At which biaxial strain in the (110) plane does the in-plane stress of SiGe (zinc blende) reach 2.85 GPa, within 0.30 GPa? WC calculations in GPAW are used to find out. Runs are available only at -1.6, -0.8, +0.8 and +1.6 %.

We begin at -1.6 % and obtain -3.07 GPa.

The last result is too low. Given that more stretching needs more tensile stress, the search continues with -0.8 %. The result there is -1.51 GPa.

From the last two runs, a straight line places the target at roughly +1.44 %, so the nearest available setting, +1.6 %, is run next and gives 2.84 GPa.

This is within the tolerance, and the search ends.

The following table gives every run in the sequence in which it was carried out.

```
strain (%)  in-plane stress (GPa)
-1.6                        -3.07
-0.8                        -1.51
1.6                          2.84
```